# Finding among point defects in crystals that contain fluorine a crystal with a given defect formation energy

The aim is to find, among 8 point defects in crystals that contain fluorine, a crystal with a defect formation energy of 7.4 eV, accepted within 0.3 eV. Each candidate is calculated separately with r2SCAN+rVV10, using the unnamed code.

Previous calculations have determined the maximum shift of a host atom of each candidate. These values are collected in the table below.

```
candidate	crystal structure	defect	max. shift of a host atom (Å)
Cs2SiF6	Fm-3m	Cs vacancy, cell of 35 atoms	0.06
LaOF	R-3m	La vacancy, cell of 23 atoms	0.21
CdPbPF	P4/nmm	Pb vacancy, cell of 31 atoms	0.19
NbFeF6	Fm-3m	Nb vacancy, cell of 31 atoms	0.24
ZrVF6	Fm-3m	F interstitial, cell of 33 atoms	0.48
BaAlGeF	P4/nmm	Cu interstitial, cell of 33 atoms	0.43
PdF5	C2/c	F vacancy (site 3 of 3), cell of 35 atoms	0.14
KNiF3	cubic perovskite	K vacancy, cell of 39 atoms	0.07
```

For point defects in crystals that contain fluorine, earlier results indicate that the defect formation energy is mostly lower where the maximum shift of a host atom is larger. The search uses this to decide which candidate to try.

The first candidate is the F interstitial in ZrVF6, with a calculated defect formation energy of −2.9 eV. Since the value is too low, a candidate with a smaller maximum shift of a host atom is chosen next. This is the Pb vacancy in CdPbPF, whose maximum shift of a host atom is 0.19 Å, and its result is 2.0 eV. To bring the value up, the next candidate should have a smaller maximum shift of a host atom. The choice is the Cs vacancy in Cs2SiF6, at 0.06 Å, which gives 8.1 eV. The last two results, joined by a straight line, meet the target at a maximum shift of a host atom of about 0.07 Å. Of the remaining crystals, the K vacancy in KNiF3 (0.07 Å) is closest. It gives 5.5 eV. At this point the workflow stops. The rule used to choose candidates, together with the results gathered, places the wanted maximum shift of a host atom between 0.06 Å and 0.07 Å. None of the candidates not yet computed has a value in that interval, so no further run is started. The nearest result was that of the Cs vacancy in Cs2SiF6, 8.1 eV.